Exercise: find the strain along [001] under uniaxial stress for which the uniaxial stress of AlP (zinc blende) equals 0.9 GPa to within 0.2 GPa. We use PBEsol, as implemented in VASP 6.6.1. Only the settings -2, -1, +1 and +2 % are available for the calculations.

A first calculation at +2 % yields 1.7 GPa. The value so far is too high. We know that more stretching needs more tensile stress. This tells us which side to search. The next setting is -1 %, and it gives -0.8 GPa.

A straight line through the last two runs reaches the target at about +1.0 %. The nearest available setting is +1 %. It gives 0.8 GPa. This is within the tolerance. The search ends here.